The target is a density of 3.540 g/cm³ for CaMg2As2 (P-3m1), with a tolerance of 0.006 g/cm³. We vary the biaxial strain in the (0001) plane and calculate each setting with PET-OMat-S+D3(BJ) in UPET. For this question the available settings are -0.8, 0, +0.8 and +1.6 %. Intermediate values cannot be run.

A first run at 0 % yields 3.500 g/cm³. The result so far is too low, and stretching a crystal usually lowers its density. On that basis the search continues with −0.8 %, which returns 3.539 g/cm³. This meets the target of 3.540 g/cm³ within the tolerance, so no further runs are needed.